Finding the right biaxial strain in the (001) plane for the product of resistivity and mean free path of LuH2 (fluorite)

For LuH2 (fluorite), we want a product of resistivity and mean free path of 14.08 ×10⁻¹⁶ Ω m² (within 0.01 ×10⁻¹⁶ Ω m²) and ask which biaxial strain in the (001) plane gives it. Calculations with r2SCAN in the unnamed plane-wave code were used to find out. The runs were limited to 0, +0.75, +1.5 and +2.25 %, so no other settings were available to us.

At 0 %, the result is 13.89 ×10⁻¹⁶ Ω m². The value from the first run, at the extreme setting, was too low. With only one direction left to go, we moved on to +0.75 %. This run gave 13.99 ×10⁻¹⁶ Ω m². A straight line through the last two runs reaches the target at about +1.43 %. The nearest setting we can use is +1.5 %, and it gives 14.08 ×10⁻¹⁶ Ω m². That lies within the tolerance of the target, so no more runs are needed.